Finding the share of Cl replaced by Br that gives Mg4AsCl5 (P-62m) the desired lattice parameter c

At which share of Cl replaced by Br does the lattice parameter c of Mg4AsCl5 (P-62m) come to 5.3401 Å, within 0.0020 Å? The question was answered with PET-OMAD-S+D3(BJ) calculations carried out in UPET. Runs are available at 0, 60, 80 and 100 % and at no other settings, which means the setting in question can only be one of these.

The search begins at 80 %, where the result is 5.3346 Å. The result falls short of the target, and a second point is needed to tell which way to move. At 60 %, the value is 5.3245 Å. Drawing a straight line through the two most recent points puts the target at roughly 91 %, and the run at 100 %, the nearest available setting, yields 5.3405 Å. This satisfies the tolerance, and the search is complete.